Among 12 films with (110) faces, we look for a surface energy of 2.36 J/m² within 0.06 J/m². Candidates are run one after another, with PET-OMat-S+D3(BJ) in UPET 0.3.1.

Earlier calculations give the mean nearest-neighbour distance of each candidate. They are listed below.

```
candidate	crystal structure	film	mean nearest-neighbour distance (Å)
InAgS2(110)	I-42d	8.2 Å	2.45
In2GeTe(110)	I-42d	4.5 Å	2.72
TiSnS4(110)	Imma	10.0 Å	2.38
CdS(110)	zinc blende	6.3 Å	2.50
CdTe(110)	zinc blende	4.7 Å	2.77
RbBr(110)	CsCl type	11.5 Å	3.54
GaAlAs2(110)	I-42d	6.0 Å	2.45
LiPN2(110)	I-42d	8.1 Å	1.71
GaSb(110)	zinc blende	17.6 Å	2.65
VCrO4(110)	Cmcm	13.8 Å	1.77
GaP(110)	zinc blende	7.7 Å	2.34
RhSb3(110)	Im-3	16.3 Å	2.59
```

Earlier results for films with (110) faces show that a larger mean nearest-neighbour distance mostly goes with a lower surface energy. This guides the choice.

We calculate GaAlAs2(110) first and get 0.92 J/m².

Since the result is too low, the next candidate has a smaller mean nearest-neighbour distance: LiPN2(110), at 1.71 Å, giving 2.39 J/m².

That matches 2.36 J/m². The search ends after two runs.